## Finding the shear strain between [100] and [010] at which BaSrHf2O6 (Imm2) reaches a target minimum direct gap

Using PBEsol in CP2K, we search for the shear strain between [100] and [010] at which the minimum direct gap of BaSrHf2O6 (Imm2) equals 3.826 eV within 0.005 eV. For the geometry, we used structures that had already been relaxed with r2SCAN. You can only run the calculation at the following settings: 0, +1.12, +2.25 and +3.38 %.

Our first run is at +3.38 %. The result is 3.724 eV. Our first run sat at the end of the range of settings, and its value came out too low. Only settings on one side remain, so we try +1.12 % next, which gives 3.804 eV. A straight line through the last two runs reaches the target at about +0.5 %. The nearest available setting is 0 %, which gives 3.826 eV. The result is within the tolerance, and the search is finished after three runs.